I looked for the share of Cs replaced by Rb at which CsH (rock salt) has a lattice parameter a of 6.29 Å, allowing 0.02 Å either way, and used r2SCAN in GPAW for every run. Runs can be done at 0, 25, 50, 75 and 100 % and at no other setting.

The first run, at 75 %, gave 6.10 Å. The value is too low, and one run alone does not show the direction. A second run at 100 % gave 5.98 Å. A straight line through the last two runs reaches the target at about 35 %. The nearest setting available is 25 %, and it gave 6.29 Å. Since this lies within the tolerance, no further runs were needed. The search took three runs in total.